Volume per atom of MgO (rock salt) as a function of biaxial strain in the plane normal to [111]

The target is a volume per atom of 9.12 Å³ ± 0.03 Å³ for MgO (rock salt). The required biaxial strain in the plane normal to [111] is found from LDA runs in the unnamed plane-wave code. The accessible settings are restricted to -2.5, -1.25, -0.83, -0.42, 0, +0.83, +1.25, +1.67 and +2.08 %.

The run at 0 % returns 8.99 Å³. Because stretching a crystal usually gives it more volume, a value that is too low points to +1.67 %. It gives 9.24 Å³.

Linear estimation puts the target at about +0.87 %. The nearest setting available is +0.83 %, giving 9.11 Å³. With this result within tolerance, the search for 9.12 Å³ ends.